### A search among crystals of space group Immm for a chosen formation energy

In this section, 12 crystals of space group Immm were searched for one with a formation energy of -0.6183 eV/atom to within 0.0500 eV/atom. The runs were made one after another with AM05 in SIESTA 5.4.2.

Earlier calculations had already given the volume per atom for every candidate. These values are collected below.

| candidate | volume per atom (Å³) |
|---|---|
| MgPb2S3 | 23.68 |
| V3SnO8 | 10.38 |
| Ti2WN3 | 9.51 |
| K2SnO2 | 20.71 |
| K2ZnO2 | 17.54 |
| Rb2NiTe2 | 33.55 |
| Ti2MoN3 | 9.49 |
| ZrTi2V2N5 | 9.56 |
| Al2CuAg2 | 15.25 |
| Y2AlNi2 | 18.16 |
| MgSn2S3 | 22.46 |
| Tl2BiAsCl8 | 33.37 |

Previous results had indicated that, among crystals of space group Immm, a larger volume per atom usually meant a higher formation energy, and candidates were chosen with this in view. The first candidate was ZrTi2V2N5, whose formation energy came out at -1.7015 eV/atom. Too low a value led to MgSn2S3, whose volume per atom of 22.46 Å³ was larger. The calculation gave -0.7393 eV/atom. A linear estimate from the last two results placed the target near a volume per atom of 24.08 Å³. The closest remaining candidate was MgPb2S3, with 23.68 Å³, which gave -0.8129 eV/atom. Contrary to the rule of thumb, MgPb2S3 gave a value further from the target. The volume per atom was thus not the only factor, and the search continued. Since the result was too low, the search moved to Tl2BiAsCl8, a crystal with a larger volume per atom of 33.37 Å³. Its value was -0.9122 eV/atom. With Tl2BiAsCl8, the search moved away from the target, contrary to the rule of thumb. The volume per atom clearly did not account for everything, and the search continued. As the value was below the target, Rb2NiTe2 was calculated next, having a larger volume per atom, 33.55 Å³. It gave -0.6144 eV/atom. The crystal examined last was accordingly the one being looked for.